At what biaxial strain in the plane normal to [001] does TaN (rock salt) reach a volume per atom of 11.13 Å³, to within 0.02 Å³? Calculations with PBE in the unnamed code can settle this. For this one, runs can be done at -0.76, -0.66, 0, +0.36, +0.78, +0.83, +1.2, +1.49 and +1.99 % and nowhere in between.

At 0 % the result is 10.78 Å³. The value so far is too low. Since stretching a crystal usually gives it more volume, the next setting to try is +1.2 %, and that gives 10.98 Å³. Fitting a straight line to the last two runs suggests +2.100 %. The closest setting on offer is +1.99 %, and the result is 11.12 Å³. That meets the target within the tolerance, and the search ends here.